To find the pressure that gives YInPt2P (P4/nmm) a lattice parameter a of 4.2042 Å (within 0.0090 Å), I ran UPET 0.3.1 with PET-OMAD-S at several settings. The calculations can only be done at 0, 5, 10 and 15 GPa, so those are the values to pick from.

I started at 5 GPa. That gave 4.3121 Å.

The value so far is too high. We know that pressure usually shortens the lattice parameters. So I tried 15 GPa next. It gives 4.2092 Å.

This lies within the tolerance of the target. The search took two runs.